Using PBE in SIESTA, calculate the formation energy of 11 crystals of space group P3m1 that contain phosphorus one by one until one comes to -0.3373 eV/atom within 0.0200 eV/atom.

Table of volumes per atom for the candidates, taken from earlier calculations:

\begin{tabular}{lr}
\hline
candidate & volume per atom (Å³) \\
\hline
Al3As2P & 22.95 \\
Ga2SbP & 25.79 \\
ZnInNiP & 17.46 \\
Ni2PF & 12.56 \\
Al3SbP2 & 23.92 \\
In3Sb2P & 33.48 \\
Al4Ga2As5P & 23.57 \\
AlIn2AsP2 & 25.86 \\
Al3AsPN & 18.23 \\
AlGaInP3 & 23.04 \\
AlSb2AsP2 & 30.22 \\
\hline
\end{tabular}

Within crystals of space group P3m1 that contain phosphorus, earlier results suggest that a larger volume per atom mostly means a higher formation energy. Candidates picked with that in mind. Started with In3Sb2P. Its formation energy comes out at -0.1216 eV/atom. Going to a smaller volume per atom because the value is too high: AlIn2AsP2, volume per atom 25.86 Å³, result -0.3318 eV/atom. This is the crystal sought (target -0.3373 eV/atom). Search stopped after two runs.